## Which isotropic strain gives KMgF3 (cubic perovskite) the wanted shortest interatomic distance

The task is to find the isotropic strain at which KMgF3 (cubic perovskite) has a shortest interatomic distance of 2.019 Å, to within 0.003 Å. The calculations use PBEsol in the unnamed plane-wave code. The calculations can be set up for the following settings and no others: 0, +0.6, +1.2, +1.8, +2.4 and +3 %.

A first run at +3 % returns 2.056 Å. The value so far is too high. Since stretching the lattice lengthens the bonds, the next run uses +1.2 %. It gives 2.020 Å. This falls within the tolerance. The search is complete after two runs.